The question is at which biaxial strain in the (0001) plane the density of GeC (R-3m) reaches 5.32 g/cm³, within 0.02 g/cm³. I answered it with GFN1-xTB calculations in tblite. My runs are limited to -2.4, -1.2, 0, +1.2 and +2.4 %, with nothing in between.

I started at 0 % and got 5.44 g/cm³. The current value is too high. I went to +1.2 % because stretching a crystal usually lowers its density, and that run returned 5.33 g/cm³. That is within the tolerance, so I stopped there.